We have 11 crystals of three elements to choose from. We want one with an effective hole mass of 0.7 mₑ, give or take 0.1 mₑ. Each candidate is calculated in turn with PBE in VASP 6.6.1. First, the minimum direct gap of every candidate. Earlier calculations give these values:

| candidate | minimum direct gap (eV) |
|---|---|
| MgSeO (R3) | 1.52 |
| TiSi2O6 (C222) | 4.10 |
| Si6GeC7 (I-4m2) | 1.42 |
| Hf2Sn3O10 (Cmmm) | 2.19 |
| LiTeH (Pmc2_1) | 2.10 |
| ScAl3N4 (Pm) | 3.68 |
| GaBiO3 (P6_3/mmc) | 1.78 |
| Zr3Si3N8 (Imm2) | 1.31 |
| GaAuO3 (C2/c) | 1.59 |
| Na4I3Cl (Pm-3m) | 3.79 |
| Ga2AsP (Pmn2_1) | 0.76 |

Among crystals of three elements, a larger minimum direct gap mostly goes with a larger effective hole mass, according to earlier results. That helps us pick the next candidate. First up is Na4I3Cl, with an effective hole mass of 0.9 mₑ. The result is too high. We move to a smaller minimum direct gap and take ScAl3N4 (3.68 eV). It gives 3.2 mₑ. This is further from the target than before, even though ScAl3N4 was chosen by the rule of thumb. Clearly the minimum direct gap is not the only thing that matters. We keep going. We are above the target. So we look for a smaller minimum direct gap. Ga2AsP, at 0.76 eV, gives 0.1 mₑ. The linear estimate from the last two results is a minimum direct gap of about 1.33 eV. Zr3Si3N8, at 1.31 eV, is the nearest one left. Its result is 0.6 mₑ. It meets the target within the tolerance. We have found our crystal.